Screening films that contain indium for a target ionisation energy

Question: which of 8 films that contain indium has an ionisation energy of 5.923 eV, within 0.030 eV? The ionisation energy is calculated for one candidate at a time with PBEsol in PySCF. Before these calculations, all structures were relaxed using r2SCAN.

Known values of the band gap, from earlier calculations, are as follows.

| candidate | crystal structure | film | band gap (eV) |
|---|---|---|---|
| InBSb2(11-20) | P3m1 | 8.1 Å | 0.21 |
| In5Sb3As2(11-20) | R3m | 9.0 Å | 0.74 |
| KInS2(11-20) | R-3m | 7.9 Å | 2.35 |
| AlIn2Sb2As(010) | Imm2 | 19.8 Å | 0.24 |
| In3SbAsP(100) | Imm2 | 8.9 Å | 0.63 |
| In2AgAsSe2(100) | I-4m2 | 4.3 Å | 0.28 |
| Sc3InN4(100) | I4/mmm | 4.5 Å | 1.35 |
| InAgSe2(11-20) | R-3m | 3.9 Å | 2.40 |

As earlier results for films that contain indium show, a larger band gap usually means a higher ionisation energy. Candidates are chosen with this in mind.

A first calculation for In3SbAsP(100) returns 4.723 eV. That is too low, so a crystal with a larger band gap is next: InAgSe2(11-20), with a band gap of 2.40 eV. It gives 5.936 eV. This is the crystal the search was looking for, so it ends here.